The target for TiSe2 (single layer) is a film height of 2.890 Å, within 0.007 Å. The setting to find is the biaxial strain in its plane, and GFN1-xTB calculations in tblite 0.8.0 are used for it. The choice is limited to -1.2, 0, +1.2 and +2.4 %. Settings in between can't be run.

The first run, at 0 %, gives 2.871 Å.

That falls short of the target. A second run at +2.4 % should show the direction, and it gives 2.804 Å.

A linear estimate from the last two points puts the target near −0.7 %. We run the closest available setting, −1.2 %, and get 2.904 Å.

Between −1.2 % and 0 % there are no other settings, and the target of 2.890 Å lies between their results. Neither result is within the tolerance, so no setting fits. The best we have is −1.2 %, giving 2.904 Å. A linear estimate places the target near −0.7 %.